In this section I look for the biaxial strain in the (0001) plane that brings the density of Sc2AlGaO6 (R3) to 4.48 g/cm³, within 0.01 g/cm³, with calculations done in VASP 6.6.1 at the PBEsol level. Only the settings -1.2, 0, +1.2 and +2.4 % were available for the runs.

The search begins at 0 %, where the result is 4.60 g/cm³. Physics gives a clear hint here: stretching a crystal usually lowers its density. With the value too high, the next setting to try was +1.2 %, and it produced 4.54 g/cm³. The last two runs give a straight line that meets the target at roughly +2.4 %, and the run at the closest available setting, +2.4 %, gives 4.48 g/cm³. This meets the target of 4.48 g/cm³ within the tolerance, which brought the search to an end.